Search over share of F replaced by O for a prescribed gap between filled and empty levels in K2PtF6 (P-3m1)

Calculations with HSE06@PBE in GPAW were used to find the share of F replaced by O that brings the gap between filled and empty levels of K2PtF6 (P-3m1) to 2.212 eV within 0.030 eV. Structural relaxation was carried out beforehand with PBEsol. Calculations are available only at 0, 5.56, 8.33 and 16.67 %.

The first run, at 5.56 %, gives 2.460 eV. The value is too high. To determine the direction of change, a second run at 0 % was made, which gives 4.849 eV.

The last step went in the wrong direction, so the next run was made on the other side, at 8.33 %. It gives 2.288 eV. The target has not yet been reached in this direction. A run further on, at 16.67 %, gives 2.225 eV. With this result inside the tolerance, the search is complete. It required four runs.